Finding the strain along [100] under uniaxial stress that gives NaTiSi2O6 (C2/c) the wanted volume per atom

The question for NaTiSi2O6 (C2/c) is at which strain along [100] under uniaxial stress its volume per atom reaches 11.30 Å³, within 0.01 Å³. I am answering it with MACE-MPA-0 calculations in MACE. For this question I am limited to the settings -1.5, -0.75, 0, +0.75 and +1.5 %, and I cannot place runs between them.

My first calculation was at 0 %. The result is 11.36 Å³. The value so far was too high. Since stretching a crystal usually gives it more volume, I moved to −0.75 %, on the side this points to, and obtained 11.33 Å³. Drawing a straight line through the last two results, I estimate the target at roughly −1.50 %. I ran the closest available setting, −1.5 %, and got 11.30 Å³. With that, the target of 11.30 Å³ is met within the tolerance, after three runs in total.